## Solution: choosing the thickness of a film with (11-20) faces that gives FeCo (WC type) its wanted surface energy

The task is to find the thickness of a film with (11-20) faces at which FeCo (WC type) has a surface energy of 2.330 J/m², within 0.006 J/m². The runs use PET-OMat-S in UPET 0.3.1. Results can be obtained for 3.6, 4.8, 6.1 and 7.3 Å, and for no other settings.

Starting at 6.1 Å, the result is 2.317 J/m².

Since the value is too low and a single run gives no direction, a second run follows at 4.8 Å, with 2.333 J/m². That result is close enough to the target of 2.330 J/m², and the search stops after two runs.